## Screening crystals that contain indium by maximum zone-centre phonon frequency without LO shift

Which of the 8 crystals that contain indium has a maximum zone-centre phonon frequency without LO shift of 636.7 cm⁻¹, within 6.0 cm⁻¹, is found by calculating candidates in turn with revPBE+D3(BJ) in SIESTA.

From earlier calculations, the volume per atom of every candidate is known. The values are:

| candidate | structure | volume per atom (Å³) |
|---|---|---|
| In3SbP2 | P3m1 | 28.54 |
| GaInN2 | R3m | 13.78 |
| In3SbAsP | Imm2 | 29.54 |
| GaInSb2 | R3m | 32.06 |
| NaInSe2 | R-3m | 23.60 |
| GaInAs2 | R3m | 26.01 |
| InSe | C2/m | 25.33 |
| GaInP2 | R3m | 22.88 |

Among crystals that contain indium, a larger volume per atom has mostly gone with a lower maximum zone-centre phonon frequency without LO shift in earlier results. The search uses this as a guide.

1. NaInSe2 is calculated first and gives 217.1 cm⁻¹.
2. The last result is too low, so the next candidate has a smaller volume per atom: GaInN2, with 13.78 Å³. It gives 639.8 cm⁻¹.

This crystal meets the target 636.7 cm⁻¹ within the tolerance, so it is the one sought. The search ends after two runs.